This search looks for the share of Si replaced by Pb at which the mean nearest-neighbour distance of Si3GeSnC3 (Cm) equals 2.20 Å, to within 0.04 Å. All runs are done with PET-OMAD-S in UPET. Runs can only be done at 0, 33.3, 66.7 and 100 %.

The first setting is 100 %, and it gives 2.29 Å. An end setting was tried first, and the value it gave lies above the target. The remaining candidates are therefore all on one side. 33.3 % is next and yields 2.06 Å. A straight line through the last two runs reaches the target at about 74 %. The nearest available setting is 66.7 %, which gives 2.10 Å. The target of 2.20 Å falls between two neighbouring settings, 66.7 % and 100 %. Neither result is close enough. The closer of the two is 100 %, which gives 2.29 Å. Drawing a straight line between the results, the target corresponds to about 84 %.